# Pressure as a means of setting the band gap of CsPbI3 (cubic perovskite)

Calculations with HSE06@PBE in GPAW are used to locate the pressure at which the band gap of CsPbI3 (cubic perovskite) reaches 1.64 eV to within 0.02 eV. Relaxation of the crystal structures had been carried out earlier, with PBEsol. Runs are limited to 0, 0.5, 1 and 2 GPa, and no intermediate settings are available.

A first calculation is made at 0 GPa and gives 1.73 eV. A value that is too high at the outermost setting leaves only one direction for the search. The next run therefore used 0.5 GPa, and the value obtained was 1.63 eV. With this, the target of 1.64 eV is met within the tolerance, and the search stops here.